# Searching crystals that contain selenium for a wanted density

Which of these 13 crystals that contain selenium has a density of 7.801 g/cm³, within 0.200 g/cm³? We calculate the density for one candidate at a time, using HSE06 in the unnamed plane-wave code. For every candidate, the mean atomic mass is known in advance:

```
candidate	structure	mean atomic mass (u)
SnPb6Se7	R-3m	136.8
Sc3AgAs2Se2	P-4m2	68.8
Ga4GeSb2Se	I-42m	84.3
ScZnCuSe3	Cm	68.5
ScGa2InSe6	Imm2	77.3
SiSe2	C222_1	62.0
LiGaSeS	I2_12_12_1	46.9
SnSeS	P4/mbm	76.6
Pb5Te3Se2	R-3m	157.7
Mg2Zn3SeS4	I-4m2	45.2
AlAuSe2	I-42d	95.5
MnCd4Te4Se	R3m	109.4
ZnAl2Se4	I-42m	62.2
```

Earlier results for crystals that contain selenium show that those with a higher mean atomic mass mostly have a higher density. We use this to guide our choice. For MnCd4Te4Se, the first one we try, the density is 5.421 g/cm³. The value is below the target. We move to a higher mean atomic mass and pick Pb5Te3Se2, with 157.7 u, which gives 8.077 g/cm³. Too high. So we look for a lower mean atomic mass and choose SnPb6Se7, at 136.8 u. Its result is 7.811 g/cm³. We have found our crystal, so the search is finished.